This example shows how to search for the biaxial strain in the (100) plane that brings the in-plane stress of Cd4HgTe3Se2 (Imm2) to -0.39 GPa, within 0.07 GPa. Each run is a PBEsol calculation in VASP 6.6.1. We are limited to a fixed set of settings here, namely -1, -0.5, +0.5 and +1 %, so no other values can be chosen.

We begin at +0.5 %, which gives 0.35 GPa. So far the value is too high. Since more stretching needs more tensile stress, the next setting to try is -0.5 %, which gives -0.35 GPa. The result is close enough to the target value of -0.39 GPa, so no further runs are needed.